Can one of 9 crystals of space group P-3m1 that contain oxygen reach a density of 7.336 g/cm³? A match within 0.100 g/cm³ counts. We test candidates one after another with rVV10, run in VASP.

One property is known from the start: the mean atomic mass. The table lists it for every candidate.

| candidate | mean atomic mass (u) |
|---|---|
| Sc2Ge2O5 | 35 |
| MgH2O2 | 12 |
| In2Ge2O5 | 51 |
| GeSnO4 | 43 |
| FeH2O2 | 18 |
| NiH2O2 | 19 |
| Lu2Ge2O5 | 64 |
| Ga2Ge2O5 | 41 |
| Y2Ge2O5 | 45 |

The choice follows a trend seen in earlier results for crystals of space group P-3m1 that contain oxygen. In these crystals, the density mostly rises with the mean atomic mass. A higher mean atomic mass usually means a higher density.

1. For GeSnO4, the first candidate, the density is 5.617 g/cm³.
2. That is too low. So the next crystal should have a higher mean atomic mass. We pick Lu2Ge2O5, with 64 u. It gives 7.365 g/cm³.

That matches the target of 7.336 g/cm³. The search ends here, after two runs.